We searched among 9 crystals that contain sulfur for one with an effective hole mass of 0.432 mₑ, within 0.040 mₑ, calculating the effective hole mass with rSCAN in GPAW 26.7.0 for one candidate at a time. All calculations were performed on structures that had previously been relaxed with PBE.

The following table gives, for each candidate, the band gap known from earlier calculations.

| candidate | structure | band gap (eV) |
|---|---|---|
| AgBS2 | I-42d | 2.37 |
| CaSiGe2S5 | Cm | 0.68 |
| Cd2SeSO8 | Amm2 | 2.68 |
| Tl3SbS3 | R3m | 1.81 |
| Li3PSe2S2 | Fmm2 | 2.10 |
| AlCuS2 | I-42d | 2.09 |
| AuBS2 | I-42d | 1.72 |
| TaCu3SeS3 | R3m | 1.96 |
| Al2CuAgS4 | I-4 | 2.02 |

Among crystals that contain sulfur, earlier results indicate that a larger band gap is mostly accompanied by a larger effective hole mass. This relation was used to select the next candidate.

We began with AgBS2, for which the calculation yields 0.798 mₑ. This is above the target, so we turned to a crystal with a smaller band gap, namely TaCu3SeS3 (1.96 eV), which gives 0.795 mₑ. The value exceeds the target, and we therefore selected AuBS2, whose band gap of 1.72 eV is smaller. Its calculation gives 0.677 mₑ. As the value lies above the target, the search continued with CaSiGe2S5, which has a smaller band gap of 0.68 eV and gives 0.446 mₑ. This candidate is accordingly the crystal in question, which brought the search to an end.